Adjusting strain along [1-100] under uniaxial stress to reach a target band gap in TiSiO4 (P-6m2)

Target for this search: a band gap of 3.949 eV for TiSiO4 (P-6m2), within 0.005 eV, set by choosing the strain along [1-100] under uniaxial stress. The runs are done with LDA in the unnamed plane-wave code. The available settings are 0, +1, +2 and +3 %, and runs at settings in between are not possible.

Starting at 0 %, the calculation gives 4.005 eV. Starting from an end setting gave a result that is too high. The search therefore proceeds in the one direction left open, to +2 %, where the result is 3.947 eV. The search is complete after two runs, since the value meets the tolerance. Exactly 3.949 eV would correspond to about +1.93 %, interpolated between the runs.